Adjustment of the density of states at the Fermi level of Mn2AsBr (P3m1) by variation of the pressure

For Mn2AsBr (P3m1), the pressure is to be found at which the density of states at the Fermi level comes to 0.376 states/eV per atom, with a tolerance of 0.010 states/eV per atom. The runs are done with r2SCAN+rVV10 in VASP. The crystal structures had been relaxed with rVV10 before these calculations. Runs can be performed at the following settings only: 0, 1, 2, 3 and 4 GPa.

The search is started at 0 GPa, where 0.184 states/eV per atom results.

Too low a value was returned by the first run, made at an extreme setting. This left settings on a single side, of which 1 GPa was taken next. It gave 0.248 states/eV per atom.

Linear estimation from the last two runs points to about 3.0 GPa, so 3 GPa is used as the nearest setting. This yields 0.348 states/eV per atom.

The linear estimate from the last two runs is about 3.6 GPa. At 4 GPa, the closest setting available, 0.380 states/eV per atom is obtained.

The target of 0.376 states/eV per atom is reached within the tolerance. No further settings were tried.

All runs described above are listed in the table below, in the order in which they were carried out.

```json
[
  {"pressure (GPa)": 0, "DOS at the Fermi level (states/eV per atom)": 0.184},
  {"pressure (GPa)": 1, "DOS at the Fermi level (states/eV per atom)": 0.248},
  {"pressure (GPa)": 3, "DOS at the Fermi level (states/eV per atom)": 0.348},
  {"pressure (GPa)": 4, "DOS at the Fermi level (states/eV per atom)": 0.380}
]
```